We searched for the share of C replaced by B that brought the distance to the site's neighbours of Ti3NbC4 (Pmmm) to 2.2104 Å, within 0.0001 Å, using PBEsol calculations performed with VASP. The grid of settings comprised 0, 6.25, 12.5 and 25 % only.

A first calculation was made at 0 % and gave 2.1689 Å. Since the result from the extreme setting used first was too low, all remaining candidates lay on one side of it. The run with 6.25 % followed and yielded 2.2062 Å. The target had not yet been reached, although the last step went the right way, so the next run was made at 25 %, with the result 2.2104 Å. This was within the tolerance, and the search ended.

Each calculation reported in this section appears in the table below, in the order in which it was run.

| share replaced (%) | mean distance to neighbours (Å) |
|---|---|
| 0 | 2.1689 |
| 6.25 | 2.2062 |
| 25 | 2.2104 |